Crystals that contain sulfur: selection by electronic permittivity

Target: an electronic permittivity of 4.49, within 0.10. Candidates: 11 crystals that contain sulfur. Each is calculated in turn with PBEsol, using VASP 6.6.1. Each candidate's minimum direct gap, as found in earlier calculations, is given in the table.

| candidate | structure | minimum direct gap (eV) |
|---|---|---|
| Rb2S | antifluorite | 2.42 |
| Na3TaS4 | P-43m | 3.38 |
| Be2AlCuS4 | I-42m | 2.33 |
| SiS2 | I-42d | 3.01 |
| MgZn3Cd2S6 | P31m | 1.74 |
| Na2HgS2 | I4/mmm | 1.83 |
| Zn2SeS | P6_3mc | 1.44 |
| CdZnS2 | P-4m2 | 1.38 |
| Mg3CdSeS3 | P3m1 | 2.06 |
| Ga2TeS2 | I4_1md | 2.11 |
| CaPbS2 | R-3m | 1.61 |

Earlier results for crystals that contain sulfur show that those with a larger minimum direct gap mostly have a lower electronic permittivity. This guides the choice. First candidate: Na3TaS4, with 2.32. The result is below the target. A smaller minimum direct gap is needed, so Rb2S (2.42 eV) comes next and gives 3.27. The value falls short of the target, so the choice moves to a smaller minimum direct gap. Na2HgS2 (1.83 eV) gives 4.07. A linear estimate puts the target at a minimum direct gap of about 1.52 eV. Zn2SeS, at 1.44 eV, is the nearest remaining candidate and gives 6.66. Linear estimate from the last two results: minimum direct gap about 1.77 eV. The nearest remaining candidate, MgZn3Cd2S6 at 1.74 eV, gives 5.74. After five runs, the search ends without a match. The results so far and the rule that guided the search put the wanted minimum direct gap between 1.74 eV and 1.83 eV, but no untried candidate falls in that range. The closest result was that of Na2HgS2, at 4.07.